The question here is at which pressure the band gap of Cs2SnCl6 (Fm-3m) reaches 3.94 eV, within 0.01 eV, and we answer it with HSE06@PBE calculations in GPAW. The crystal structures were relaxed beforehand with r2SCAN, and these calculations start from those structures. Now, runs can be done at 0, 0.5, 1 and 2 GPa, but not at any other setting.

The first run is at 0 GPa, and it comes out at 4.04 eV. The first run lay at the limit of the available settings, and its value is too high. Of the settings left, 0.5 GPa is taken next. The result is 3.98 eV.

A straight line through the last two runs reaches the target at about 0.83 GPa. The nearest setting we can use is 1 GPa, and it gives 3.93 eV. So we have hit the target of 3.94 eV within the tolerance, and it took three runs in total.

Putting it all in one place, the table shows the runs from above in the same order as they were carried out.

```
pressure (GPa)	band gap (eV)
0	4.04
0.5	3.98
1	3.93
```